The task is to find, among 10 films with (11-20) faces that contain tin, a crystal with an electron affinity of 3.1 eV, within 0.1 eV. We calculate the electron affinity for one candidate after another, with r2SCAN in VASP. The crystal structures used here had been relaxed beforehand with PBEsol.

The table below summarizes the band gap of each candidate, taken from earlier calculations.

| candidate | crystal structure | film | band gap (eV) |
|---|---|---|---|
| SnC(11-20) | wurtzite | 10.7 Å, H-capped | 2.218 |
| SnPbTe2(11-20) | R-3m | 9.0 Å | 0.827 |
| Sn2TeS(11-20) | R-3m | 8.5 Å | 0.798 |
| SnPbSeS(11-20) | P3m1 | 8.2 Å | 0.908 |
| Sn2PbSe3(11-20) | P-3m1 | 4.2 Å | 1.479 |
| GeSnTeS(11-20) | R3m | 6.2 Å | 0.458 |
| GeSn(11-20) | wurtzite | 6.5 Å, H-capped | 2.002 |
| Hg5Ge3Sn2S5(11-20) | – | 9 Å, Sn at the surface | 0.758 |
| Ge4SnTe4S(11-20) | R3m | 4.2 Å | 0.829 |
| SnPbTeS(11-20) | R3m | 8.6 Å | 1.050 |

Earlier results for films with (11-20) faces that contain tin show that those with a larger band gap mostly have a smaller electron affinity. We use this to guide the choice of candidates. For Hg5Ge3Sn2S5(11-20), the first crystal we calculate, the electron affinity is 3.9 eV. This is too high, so we turn to a crystal with a larger band gap: Sn2PbSe3(11-20), whose band gap is 1.479 eV. It gives 3.4 eV. A linear estimate gives a band gap of about 1.912 eV. Among the remaining candidates, GeSn(11-20) comes closest at 2.002 eV. It gives 3.1 eV. Since this falls within the tolerance, this crystal is the answer, found after three runs.